In this example we search 12 crystals that contain indium for a minimum direct gap of 1.411 eV, allowing 0.060 eV, and we calculate the minimum direct gap of one candidate at a time with rSCAN in GPAW. Each candidate's volume per atom is already available from earlier calculations, and the table below sets these values out.

| candidate | structure | volume per atom (Å³) |
|---|---|---|
| In2AsP | P-4m2 | 26.9 |
| In3SbP2 | I-4m2 | 28.5 |
| In4As3P | Amm2 | 27.6 |
| ScInN2 | P4/mmm | 12.0 |
| InN | rock salt | 12.6 |
| AlInAs2 | P3m1 | 25.5 |
| InP | wurtzite | 25.6 |
| AlInAsP | Pmm2 | 24.1 |
| AlGa2InP4 | Pm | 21.7 |
| InBN2 | R3m | 10.5 |
| Al2GaInN4 | P3m1 | 11.9 |
| YInSi2O7 | C2 | 12.4 |

Our choice is guided by earlier results for crystals that contain indium, in which a larger volume per atom mostly went along with a smaller minimum direct gap. We start with Al2GaInN4, whose minimum direct gap comes out as 1.716 eV. This is too high, so a crystal with a larger volume per atom is chosen next: InN, with a volume per atom of 12.6 Å³. It gives 1.322 eV. Since the value is too low, the search turns to a smaller volume per atom, choosing ScInN2 (12.0 Å³). It gives 1.404 eV. The result lies close enough to the target of 1.411 eV, and this crystal is therefore the one sought.